The question addressed here is which pressure gives In3Ni2 (P-3m1) a lattice parameter c of 5.1586 Å, with a tolerance of 0.0050 Å. The answer is obtained from LDA calculations in CP2K 2026.2. The set of admissible settings is restricted to 0, 3, 6 and 9 GPa.

The search begins at 0 GPa, where the result is 5.2234 Å. With the value too high, the relation that pressure usually shortens the lattice parameters determines the side on which to continue. The run at 6 GPa returns 5.1584 Å. The deviation from 5.1586 Å is within the tolerance. The search is therefore complete after two runs.